# Screening of crystals of space group P4/mmm for a given longitudinal speed of sound

This search looks for a longitudinal speed of sound of 6.854 km/s, within 0.200 km/s, among 11 crystals of space group P4/mmm. Each candidate is calculated in turn with PBEsol in VASP.

Previous calculations provide the volume per atom for all candidates. The table below collects them.

\begin{tabular}{lr}
\hline
candidate & volume per atom (Å³) \\
\hline
ZrTaGe2 & 18.6 \\
Co2RuMo & 12.0 \\
Sr2CaSbN & 25.6 \\
TiInN2 & 11.1 \\
CaPbSe2 & 27.1 \\
CaSn2Pb & 26.8 \\
TiNbN2 & 9.9 \\
Sr2ScTaO6 & 13.2 \\
CsCd4P3 & 25.2 \\
CsSnI2Cl & 42.2 \\
K2PtCl4 & 28.5 \\
\hline
\end{tabular}

The choice of candidates follows a trend in earlier results for crystals of space group P4/mmm. There, a larger volume per atom mostly comes with a lower longitudinal speed of sound.

We start with CaSn2Pb, which gives 3.206 km/s. The result undershoots. A smaller volume per atom should help, so we take TiNbN2 (9.9 Å³). It returns 8.836 km/s. Fitting a straight line to the last two results gives a volume per atom of about 15.8 Å³. Of the candidates left, Sr2ScTaO6 lies closest with 13.2 Å³. The calculation returns 6.822 km/s. This crystal is therefore the one sought, and the search ends.